10 crystals that contain tantalum are candidates. Target formation energy: -0.47 eV/atom, within 0.04 eV/atom. Each is calculated in turn with PET-OMat-S in UPET 0.3.1. Earlier calculations give the mean nearest-neighbour distance of each candidate:

| candidate | structure | mean nearest-neighbour distance (Å) |
|---|---|---|
| HfTa2N3 | P-6m2 | 2.2535 |
| TaAlAgRu | I-4m2 | 2.7077 |
| TaCo4W | P-6m2 | 2.4646 |
| Ti2TaW5 | I4/mmm | 2.7672 |
| HfTaSiGe | P2_1/m | 2.5982 |
| TiTaWC3 | C2/c | 2.1797 |
| TaW2MoN4 | Amm2 | 2.1990 |
| Ta6C5 | C2/m | 2.1537 |
| TaNb4P5 | C2/m | 2.5151 |
| TiTa4N5 | P-6m2 | 2.2128 |

In earlier results for crystals that contain tantalum, the formation energy is mostly higher when the mean nearest-neighbour distance is larger. This is used to pick candidates.

Start with TaW2MoN4. Its formation energy is -0.53 eV/atom. The result is too low, so TiTa4N5 follows, its mean nearest-neighbour distance larger at 2.2128 Å. Result -1.28 eV/atom. TiTa4N5 moved away from the target, against the rule of thumb, so mean nearest-neighbour distance is not all that counts. The search continues. Since the value is too low, we choose TaAlAgRu, whose mean nearest-neighbour distance is larger, at 2.7077 Å. Its result is -0.01 eV/atom. By a straight line through the last two points, the target lies near 2.5284 Å in mean nearest-neighbour distance. TaNb4P5 (2.5151 Å) is nearest and gives -0.58 eV/atom. The last two results, joined by a straight line, reach the target at a mean nearest-neighbour distance of approximately 2.5523 Å. The next candidate is therefore HfTaSiGe (2.5982 Å), giving -0.48 eV/atom. It is within tolerance, so this is the crystal sought.